Searching crystals of space group P4mm for a wanted mean nearest-neighbour distance

We're looking through 15 crystals of space group P4mm for a mean nearest-neighbour distance of 2.4705 Å, with a tolerance of 0.0200 Å. The mean nearest-neighbour distance of each candidate is calculated with SevenNet-0 in SevenNet as we go. For every candidate, we already know the mean atomic mass, listed here:

<table>
<tr><th>candidate</th><th>mean atomic mass (u)</th></tr>
<tr><td>Ni3Pd2Pt3</td><td>121.77</td></tr>
<tr><td>TiTaCr2C2</td><td>59.47</td></tr>
<tr><td>TiVMnFe</td><td>52.40</td></tr>
<tr><td>InCuO2</td><td>52.59</td></tr>
<tr><td>Co2NiAg</td><td>71.11</td></tr>
<tr><td>CrMoO6</td><td>30.49</td></tr>
<tr><td>CaYCuAgO5</td><td>42.27</td></tr>
<tr><td>PbTiO3</td><td>60.61</td></tr>
<tr><td>Sr2ZrHfO6</td><td>54.09</td></tr>
<tr><td>Sc2GaIn3N6</td><td>49.01</td></tr>
<tr><td>Sr2ZrTiO6</td><td>41.03</td></tr>
<tr><td>Al3NiPtRh</td><td>72.94</td></tr>
<tr><td>TiVCr2C2</td><td>37.80</td></tr>
<tr><td>TiNbCr2C2</td><td>44.80</td></tr>
<tr><td>K3Nb2BiO9</td><td>43.74</td></tr>
</table>

Because earlier results for crystals of space group P4mm show a higher mean atomic mass mostly paired with a larger mean nearest-neighbour distance, the mean atomic mass guides which candidate to try.

Our first calculation is for Sr2ZrTiO6, which comes to 2.1196 Å. Below the target. Next is Co2NiAg, whose mean atomic mass is higher at 71.11 u, giving 2.4717 Å. So this is the crystal we were looking for.